The aim is to find the pressure at which the lattice parameter b of SiGeO4 (Imm2) comes to 8.0515 Å, within 0.0600 Å. Calculations with PBE in VASP are used for this. The available settings are limited to 0, 2.5, 5 and 7.5 GPa, and no runs can be made at other values.

Starting at 0 GPa, the result is 8.9776 Å. It is known that pressure usually shortens the lattice parameters. With the current value too high, this points to 2.5 GPa as the next setting, which gives 8.4567 Å. A straight line through the last two runs reaches the target at about 4.4 GPa. The nearest setting available is 5 GPa, which gives 8.0237 Å. The result lies within the tolerance of the target value, so the search is complete after three runs.